Candidates for a target mean nearest-neighbour distance among crystals of space group P4/mmm that contain silicon

Objective: identify which of 12 crystals of space group P4/mmm that contain silicon has a mean nearest-neighbour distance of 2.46 Å, within 0.01 Å. The mean nearest-neighbour distance is calculated with PBEsol in CP2K, one candidate at a time.

Each candidate's mean atomic mass is available in advance, as listed:

```
candidate  mean atomic mass (u)
Ca6SiGeO2                  37.3
NiWSi2                     74.7
FeNiSi4                    37.8
CoNiSi4                    38.3
CoPdSi4                    46.3
ZrHfSi2                    81.5
NiRuSi2                    54.0
NiRuSi4                    45.4
TaNiSi2                    74.0
CoNiSi2                    43.4
CoPtSi4                    61.1
TiNiSi2                    40.7
```

Among crystals of space group P4/mmm that contain silicon, mean atomic mass and mean nearest-neighbour distance mostly rise together in earlier results: a higher mean atomic mass goes with a larger mean nearest-neighbour distance. The search uses this.

First run: ZrHfSi2, giving 2.67 Å.

The result is above the target, so the next candidate has a lower mean atomic mass: NiRuSi2, at 54.0 u. It gives 2.46 Å.

This crystal meets the target of 2.46 Å within tolerance. The search ends after two runs.